Which of 8 crystals that contain calcium has a maximum zone-centre phonon frequency without LO shift of 785.18 cm⁻¹, within 8.00 cm⁻¹? The maximum zone-centre phonon frequency without LO shift is calculated for one candidate at a time with PET-OMat-S in UPET. Earlier calculations provide the volume per atom for every candidate, as given in the following table.

```
candidate,volume per atom (Å³)
Ca2ScVO6 (P4/mmm),12.30
BaCaSi4 (P-3m1),23.49
CaHfPN (R3m),16.66
CaEuAl8 (Cmmm),21.25
CaY2Ge2 (P4/mbm),24.93
Ca3Te2Se (P-6m2),30.97
CaCu2P2 (I4/mmm),15.70
CaLiSn (P-6m2),25.30
```

Among crystals that contain calcium, a larger volume per atom has in earlier results mostly gone together with a lower maximum zone-centre phonon frequency without LO shift. The search makes use of this tendency.

1. The first result, for CaCu2P2, is 381.45 cm⁻¹.
2. The value lies below the target. Moving to a smaller volume per atom, the next choice is Ca2ScVO6 (volume per atom: 12.30 Å³), with the result 789.09 cm⁻¹.

Since the value is sufficiently close to the target of 785.18 cm⁻¹, this is the crystal that was being looked for. The search required two runs.